## Biaxial strain in the (001) plane needed for the target mean nearest-neighbour distance of Ge4Se5S3 (C2)

Goal: the biaxial strain in the (001) plane at which the mean nearest-neighbour distance of Ge4Se5S3 (C2) reaches 2.3143 Å, within 0.0006 Å. Calculations with SevenNet-l3i5 in SevenNet answer this. Calculations can be run at -2, -1, 0, +1 and +2 % and at no other settings.

The first run, at 0 %, gives 2.3186 Å. It is known that stretching a crystal usually moves its atoms apart. With the value too high, the next setting is −2 %, and it gives 2.3125 Å.

By a straight line through the last two points, the target lies near −1.4 %. At −1 %, the closest available, the result is 2.3155 Å. Outcome: no suitable setting. The results for the neighbours −2 % and −1 % enclose 2.3143 Å, both outside the tolerance. −1 % is closest, giving 2.3155 Å. The line through both results meets the target at roughly −1.4 %.